The question is which of 11 crystals of space group Cm has a band gap of 1.77 eV, within 0.09 eV. I calculated the band gap with r2SCAN in GPAW 26.7.0, one candidate at a time. Structural relaxation was done separately, with PBEsol, before any of these values were calculated.

Here are the candidates with their known mean atomic mass:

```json
[
  {"candidate": "Y2AlGaN4", "mean atomic mass (u)": 41},
  {"candidate": "Al5Ga3N8", "mean atomic mass (u)": 29},
  {"candidate": "Ga4InAs2P3", "mean atomic mass (u)": 64},
  {"candidate": "Ca2Si2AsP2Br3", "mean atomic mass (u)": 51},
  {"candidate": "Zn4Se3S", "mean atomic mass (u)": 66},
  {"candidate": "Al5InAs6", "mean atomic mass (u)": 58},
  {"candidate": "In3SbAsP", "mean atomic mass (u)": 95},
  {"candidate": "Hg6Te5Se", "mean atomic mass (u)": 160},
  {"candidate": "In4AsP3", "mean atomic mass (u)": 78},
  {"candidate": "CuAgSi4Sb6", "mean atomic mass (u)": 85},
  {"candidate": "YGa5N6", "mean atomic mass (u)": 43}
]
```

Earlier results for crystals of space group Cm show that a higher mean atomic mass mostly goes with a smaller band gap, so that's a useful guide for picking the next candidate.

Starting with Ga4InAs2P3, the calculated band gap is 1.37 eV.

Too low. Moving to a lower mean atomic mass, the next candidate is Al5InAs6 (58 u), which gives 1.79 eV.

It's within the tolerance, so this is the one. Total: two runs.